Locating the share of Zn replaced by Mg at which ZnS (zinc blende) attains a given band gap

For ZnS (zinc blende), the share of Zn replaced by Mg is sought at which the band gap equals 3.442 eV to within 0.050 eV. The calculations employ HSE06 and were run in VASP 6.6.1. Structural relaxation had been carried out in advance with PBEsol, and the resulting geometries were used as given. The available settings are limited to 0, 25, 50, 75 and 100 %, and calculations at intermediate values are not possible.

The initial run was made at 50 % and produced 3.868 eV.

The value exceeds the target, but from one run it cannot be told which way to go. A second calculation at 25 % was carried out for this reason and yielded 3.648 eV.

A linear estimate from the last two results places the target at about 2 %. The run was made at 0 %, the closest setting available, and yielded 3.471 eV.

This lies within the tolerance of the target, and the search is concluded after three runs.

All of the runs discussed in this section are collected below in chronological order.

| share replaced (%) | band gap (eV) |
|---|---|
| 50 | 3.868 |
| 25 | 3.648 |
| 0 | 3.471 |